Among 10 crystals that contain oxygen, the search looks for one with a bulk modulus of 128 GPa, within 4 GPa. Each candidate is calculated separately with SevenNet-l3i5 in SevenNet.

The table below collects the formation energy of all candidates, as obtained in earlier calculations.

| candidate | formation energy (eV/atom) |
|---|---|
| TaNbAg2O6 (R3) | −1.8736 |
| Ba3TiSn2O9 (P-3m1) | −2.4923 |
| Ce2AuO4 (I4/mmm) | −2.3817 |
| AlIn2Cu3O6 (P-3m1) | −1.3733 |
| Rb3NaO12 (I-42m) | −0.6179 |
| SrZrSnPbO6 (Pm) | −2.3002 |
| Ca4AgAuO6 (C2/m) | −1.9646 |
| ZrHfGe2O8 (P-1) | −2.4451 |
| Ba2ZrHfO6 (P4/mmm) | −3.3062 |
| BaSrNb2O6 (P4/mmm) | −2.7640 |

In crystals that contain oxygen, the bulk modulus is mostly lower when the formation energy is higher, as earlier results show. The search uses this trend to pick candidates.

The first candidate is Rb3NaO12, with a bulk modulus of 15 GPa. Too low. The next candidate, SrZrSnPbO6, has a lower formation energy of −2.3002 eV/atom and gives 126 GPa. The value meets the target 128 GPa within the tolerance, so this crystal is the result of the search.